**Crystals of three elements screened for volume per atom**

The target is a volume per atom of 11.7 Å³, within 0.4 Å³. The candidates are 9 crystals of three elements. They are calculated one after the other with LAK in VASP 6.6.1.

The following table gives the mean atomic mass, known in advance, for all candidates:

```
candidate	structure	mean atomic mass (u)
Zr3AlN	Cmcm	62.9
GaBAs2	P-4m2	57.6
TiInF4	P-43m	39.8
W4Si5Ge3	Cm	91.1
CaZnO2	R-3m	34.4
In3BrCl2	P-6m2	82.5
Ga4As3P	Cm	66.8
LiBeSb	P6_3mc	45.9
ZrTi4N5	R-3m	35.3
```

Earlier results for crystals of three elements show that a higher mean atomic mass mostly goes with a larger volume per atom. This guides the choice among these candidates.

The search begins with W4Si5Ge3. The result is 14.2 Å³. The result is above the target, so we pick a crystal with a lower mean atomic mass. This is In3BrCl2, with 82.5 u. It yields 36.1 Å³. With In3BrCl2, the value went the wrong way. The mean atomic mass alone does not decide the outcome. We go on. Since the result is too high, the next choice is CaZnO2, with a lower mean atomic mass of 34.4 u. The calculation gives 12.0 Å³. This crystal is the one we were looking for. The search ends after three runs.